The aim is a strain normal to the plane of -1.569 % for AlP (zinc blende), within 0.200 %, and the setting to vary is the biaxial strain in the (001) plane. Each run is a GFN1-xTB calculation in tblite. My calculations are limited to the following settings: -1.6, -0.8, +0.8 and +1.6 %.

My first calculation is at -1.6 %. It gives 1.621 %. Since the value is too high and a crystal that is stretched in a plane usually gets thinner across it, I shift to +0.8 %. The result there is -0.794 %. A linear estimate based on the last two runs points to about +1.57 %. At +1.6 %, the nearest available setting, the result is -1.599 %. This is close enough to the target of -1.569 %, and the search ends after three runs.